We sought, among 10 films that contain gallium, a crystal with an ionisation energy of 6.811 eV to within 0.100 eV. Candidates were calculated one after another with HSE06@PBE using GPAW. The structures entering these calculations had been optimized with PBEsol.

Values of the band gap from earlier calculations are collected for all candidates in the following table.

<table>
<tr><th>candidate</th><th>crystal structure</th><th>film</th><th>band gap (eV)</th></tr>
<tr><td>Al5GaN6(10-10)</td><td>P31m</td><td>9.4 Å</td><td>4.11</td></tr>
<tr><td>BaLiGaP2(100)</td><td>I-4m2</td><td>7.9 Å</td><td>0.68</td></tr>
<tr><td>Ga5InN6(10-10)</td><td>P31m</td><td>9.7 Å</td><td>2.64</td></tr>
<tr><td>Al2GaP3(100)</td><td>Imm2</td><td>7.7 Å</td><td>2.09</td></tr>
<tr><td>Al2GaAs3(100)</td><td>I-4m2</td><td>8.0 Å</td><td>1.75</td></tr>
<tr><td>NbGaO4(100)</td><td>C2/m</td><td>11.9 Å</td><td>5.31</td></tr>
<tr><td>AlGaS3(010)</td><td>C2/m</td><td>3.6 Å</td><td>2.55</td></tr>
<tr><td>Al3Ga2As3P2(010)</td><td>Cm</td><td>4.0 Å</td><td>2.62</td></tr>
<tr><td>GaN(110)</td><td>zinc blende</td><td>4.9 Å</td><td>2.42</td></tr>
<tr><td>GaF3(10-10)</td><td>R-3c</td><td>4.3 Å</td><td>6.60</td></tr>
</table>

Among films that contain gallium, a larger band gap has mostly been found together with a higher ionisation energy in earlier results, and the selection of candidates was guided accordingly.

The first candidate, GaF3(10-10), gives an ionisation energy of 11.809 eV. Since the result is too high, AlGaS3(010), whose band gap is smaller at 2.55 eV, was calculated next, giving 6.368 eV. A straight line through the two most recent results meets the target at a band gap near 2.88 eV. The nearest remaining candidate, Ga5InN6(10-10) with 2.64 eV, gives 6.784 eV. With the tolerance met, this crystal is identified as the one sought.